**Searching crystals of space group Pmma for a wanted density**

Using PBE in VASP 6.6.1, I compute the density of one candidate after another among 11 crystals of space group Pmma until one is at 13.43 g/cm³ to within 0.40 g/cm³.

I list the known mean atomic mass of every candidate here:

| candidate | mean atomic mass (u) |
|---|---|
| Te | 127.6 |
| AuIr | 194.6 |
| KBr | 59.5 |
| GaMo | 82.8 |
| InP | 72.9 |
| YB3 | 30.3 |
| MgNb2O4 | 39.2 |
| NaF | 21.0 |
| FeCl | 45.6 |
| PtGe | 133.9 |
| TiAl | 37.4 |

I go by a trend among crystals of space group Pmma: a higher mean atomic mass usually comes with a higher density.

1. Candidate 1 is InP. Result: 4.96 g/cm³.
2. The result is below the target, so I picked PtGe, with a higher mean atomic mass of 133.9 u. Result: 13.61 g/cm³.

Close enough to 13.43 g/cm³. This is the one.